### Band gap of GaIn3As2P2 (Amm2) as a function of pressure

Here the band gap of GaIn3As2P2 (Amm2) should come out at 0.97 eV, within 0.01 eV. The unknown is the pressure. We search for it with HSE06@PBE runs in GPAW 26.7.0. Before these calculations, each crystal structure had been relaxed with PBEsol. Runs are only possible at 0, 0.5, 1 and 2 GPa.

A first calculation at 0 GPa gives 0.79 eV. Starting at an extreme setting gave a value that was too low. Only one direction is now open. The next run uses 1 GPa and returns 0.88 eV. On a straight line through the last two results, the target lies at about 2.00 GPa. At 2 GPa, the nearest available setting, we get 0.97 eV. That lies within the tolerance. The search is complete after three runs.